The biaxial strain in the (001) plane at which KMgF3 (cubic perovskite) has the wanted mean nearest-neighbour distance

The question is which biaxial strain in the (001) plane gives KMgF3 (cubic perovskite) a mean nearest-neighbour distance of 2.173 Å, to within 0.001 Å. I answered it with PBEsol calculations in VASP 6.6.1. Runs are only available at 0, +1, +2 and +3 %.

I started at 0 % and got 2.157 Å. So far the result is too low. Because stretching a crystal usually moves its atoms apart, the setting moves to +2 %, which gives 2.167 Å. A linear estimate from the last two runs points to about +3.2 %, so I ran the nearest setting, +3 %: 2.173 Å. Close enough to 2.173 Å, so that ends the search after three runs.